## The thickness of a hydrogen-capped film with (11-20) faces at which SiGe (wurtzite) reaches a target minimum direct gap

This section looks at the minimum direct gap of SiGe (wurtzite). We look for the thickness of a hydrogen-capped film with (11-20) faces where it equals 2.22 eV, within 0.07 eV. All runs use RPBE in VASP. The relaxation of the structures was done beforehand, with r2SCAN. Only the following settings are possible for the runs: 3.9, 5.9, 7.8 and 9.8 Å.

We begin with a run at 3.9 Å. It gives 3.33 eV. The search started at one end of the range, and the result was too high. That leaves only the settings on one side. I chose 5.9 Å for the next run. The result was 2.65 eV.

The last step went the right way, but not far enough. So we go further, to 9.8 Å. This gives 1.85 eV. The target falls between the runs at 5.9 Å and 9.8 Å. The next run is at 7.8 Å, in between. It gives 2.20 eV. This result is within the tolerance. The search took four runs in total.